**Screening of crystals that contain copper for a target mean nearest-neighbour distance**

Calculations with PBEsol in Quantum ESPRESSO 7.5 are made, candidate by candidate, to find which of 16 crystals that contain copper reaches a mean nearest-neighbour distance of 2.739 Å within 0.030 Å. The table below lists the known mean atomic mass of each candidate.

| candidate | structure | mean atomic mass (u) |
|---|---|---|
| CrFeNiCu | P4mm | 58 |
| Ti2CuPt | P4mm | 89 |
| ScGa2Cu3O6 | C2/m | 39 |
| Al3CuIr | P3m1 | 67 |
| Li2CuSb | F-43m | 50 |
| CdCu2PbTe4 | I-42m | 120 |
| Mn3CuN | P-4m2 | 48 |
| Al5Ni2CuRu2 | P2/m | 52 |
| KCuO2 | C2/m | 34 |
| CuIr3 | Cu3Au type | 160 |
| Ba2YCu3O8 | P4/mmm | 49 |
| YCuO3 | cubic perovskite | 40 |
| V2CuO6 | P-1 | 29 |
| Li2CuSb | Heusler | 50 |
| CuPtTe2 | P4/mmm | 128 |
| CuSi | CsCl type | 46 |

Among crystals that contain copper, a higher mean atomic mass has mostly gone with a larger mean nearest-neighbour distance in earlier results. The choice of candidate is guided by this.

The mean nearest-neighbour distance of Mn3CuN, taken first, comes out as 2.013 Å. As the last value lies below the target, CuPtTe2, with a higher mean atomic mass of 128 u, follows. It yields 2.739 Å. This crystal is therefore the one sought, and the search ends after two runs.